Si4Ge3C (P-43m): vary biaxial strain in the (001) plane until the mean nearest-neighbour distance is 2.135 Å (tolerance 0.003 Å). Calculated with r2SCAN using the unnamed plane-wave code. Runs are available only at -3, -1.5, 0, +1.5 and +3 %.

First run at +3 % gives 2.180 Å. The result is too high, and stretching a crystal usually moves its atoms apart. That points to +1.5 %, which was run next and gives 2.166 Å. From a linear fit to the last two runs, target near -1.8 %. Closest setting -1.5 % gives 2.137 Å. This is within the tolerance around the target of 2.135 Å, so the search ends here after three runs.